For W2MoS9 (Cmmm), the lattice parameter a depends on the pressure. The search seeks a lattice parameter a of 9.04 Å, within 0.01 Å. The calculations use SIESTA 5.4.2 with PBE. Calculations are available only at 0, 1, 2, 3 and 4 GPa.

A first calculation at 0 GPa yields 9.13 Å.

The last result was too high. In general, pressure usually shortens the lattice parameters. This led to 1 GPa as the next setting, with a result of 9.09 Å.

The last two runs define a straight line. It meets the target at about 2.2 GPa. The next run is at 2 GPa, the nearest setting. The result is 9.04 Å.

The result lies within the tolerance. No further runs were needed.